We're looking through 9 crystals that contain titanium for a band gap of 1.80 eV, with a tolerance of 0.07 eV. The band gap of each candidate is calculated with PBEsol in Quantum ESPRESSO 7.5 as we go.

Earlier calculations have the mean nearest-neighbour distance for all the candidates, listed below.

| candidate | structure | mean nearest-neighbour distance (Å) |
|---|---|---|
| Ti3N2O3 | Cmc2_1 | 1.920 |
| Sr2TiRuO6 | P4/mmm | 2.096 |
| HfTiNb2N4 | Pmm2 | 2.162 |
| TiNbN2 | I4_1/amd | 2.116 |
| TiNiSi | half-Heusler | 2.389 |
| TiSi2GeO8 | Imm2 | 1.790 |
| TiAlCoCu | P4mm | 2.493 |
| Zr2HfTiS8 | Amm2 | 2.419 |
| TiSn3O8 | I-42m | 1.964 |

Earlier results for crystals that contain titanium show that those with a larger mean nearest-neighbour distance mostly have a smaller band gap, so we use that to choose.

1. Our first calculation is for HfTiNb2N4, which comes to 0.00 eV.
2. The result lies below the target. The next candidate therefore has a smaller mean nearest-neighbour distance, namely TiSi2GeO8 at 1.790 Å, and gives 1.78 eV.

So this is the crystal we were looking for.